Finding a crystal with a set mean nearest-neighbour distance among crystals of space group P-6m2

My aim is a crystal among 10 crystals of space group P-6m2 with a mean nearest-neighbour distance of 2.1318 Å, give or take 0.0300 Å. I run MACE-MPA-0 calculations in MACE for one candidate after another. The candidates are listed below with their known values of mean atomic mass.

```json
[
  {"candidate": "LiIn2Cu3", "mean atomic mass (u)": 71.20},
  {"candidate": "Y4P2S3", "mean atomic mass (u)": 57.08},
  {"candidate": "MgZnO2", "mean atomic mass (u)": 30.42},
  {"candidate": "KZn4BiO3", "mean atomic mass (u)": 61.96},
  {"candidate": "Ag3Au3Sn2", "mean atomic mass (u)": 143.99},
  {"candidate": "V6CoCu", "mean atomic mass (u)": 53.52},
  {"candidate": "TaNbGa2N4", "mean atomic mass (u)": 58.67},
  {"candidate": "Zr5HfN6", "mean atomic mass (u)": 59.89},
  {"candidate": "Li2SnPbO4", "mean atomic mass (u)": 50.47},
  {"candidate": "TaVBe2B2", "mean atomic mass (u)": 45.26}
]
```

Among crystals of space group P-6m2, earlier results show that a higher mean atomic mass mostly goes with a larger mean nearest-neighbour distance. I let this guide which candidate to try.

The first calculation, for Zr5HfN6, gives 2.2939 Å. Since the result is too high, I moved to TaVBe2B2, whose mean atomic mass is lower at 45.26 u. The result is 2.0389 Å. Drawing a straight line through the two latest results suggests a mean atomic mass of roughly 50.59 u. The closest remaining crystal is Li2SnPbO4, at 50.47 u, which yields 2.1305 Å. I therefore ended the search here, since this is the crystal I set out to find.